The target is a minimum direct gap of 4.6 eV, within 0.2 eV. There are 13 crystals that contain chlorine to choose from. Candidates are calculated one by one, using PBEsol in the unnamed code.

Each candidate's formation energy comes from an earlier calculation. The table gathers these values.

\begin{tabular}{lr}
\hline
candidate & formation energy (eV/atom) \\
\hline
K2BrClO6 (R3m) & -0.78 \\
Cs2Cd2Br3Cl3 (Pmm2) & -1.46 \\
AgCl (rock salt) & -0.42 \\
Cs4Br3Cl (Im-3m) & -1.92 \\
Cs5RbCl6 (P-3m1) & -2.02 \\
Cd2H2BrClO2 (P3m1) & -1.11 \\
NaLiCl2 (R-3m) & -1.85 \\
LiCl (rock salt) & -1.89 \\
CuBiPCl (Pmn2\_1) & -0.23 \\
CdHClO (P6\_3mc) & -1.16 \\
Bi2SeCl2O (P-4m2) & -0.67 \\
Cs3Rb3IBr2Cl3 (Cmm2) & -1.88 \\
Cs4GeSnCl12 (R-3m) & -1.56 \\
\hline
\end{tabular}

The choice is guided by earlier results. In crystals that contain chlorine, the formation energy and the minimum direct gap mostly move in opposite directions. A higher formation energy points to a smaller minimum direct gap.

The first candidate is Cs2Cd2Br3Cl3. Its minimum direct gap comes out at 1.0 eV.

The result is below the target. A crystal with a lower formation energy is needed. Cs5RbCl6 has a formation energy of −2.02 eV/atom, and it gives 4.9 eV.

The last two results define a straight line. That line meets the target at a formation energy near −1.98 eV/atom. So Cs4Br3Cl is next, at −1.92 eV/atom. It yields 4.6 eV.

This is the crystal we were looking for.